## Finding the strain along [001] under uniaxial stress that gives MgCdW2O8 (P2) a target volume per atom

The task is to find the strain along [001] under uniaxial stress at which MgCdW2O8 (P2) has a volume per atom of 11.972 Å³, to within 0.007 Å³. The calculations use r2SCAN in VASP. The available settings are 0, +1.2, +2.4 and +3.6 %, and no others can be used for a run.

The first run, at 0 %, gives 11.834 Å³. The value so far is too low. Since stretching a crystal usually gives it more volume, the next run uses +2.4 %, which gives 11.926 Å³. The linear estimate from the two latest results is about +3.6 %. The closest setting to that is +3.6 %, which gives 11.975 Å³. This matches the target of 11.972 Å³ within the tolerance, so the search stops after three runs.